**Finding the thickness of a film with (10-10) faces at which AlInCu2O4 (P-3m1) reaches a given electron affinity**

To find the thickness of a film with (10-10) faces that gives AlInCu2O4 (P-3m1) an electron affinity of 4.42 eV within 0.01 eV, I ran PBE calculations in VASP. Runs are possible only at 5.4, 8.1, 10.8 and 13.5 Å.

I started at 10.8 Å, which gives 4.56 eV. Too high. One point does not tell which way to move, so the next run is at 8.1 Å and gives 4.52 eV.

The value moved toward the target but did not reach it. At 5.4 Å, further along, it is 4.42 eV. This lies within the tolerance of the target, which ends the search.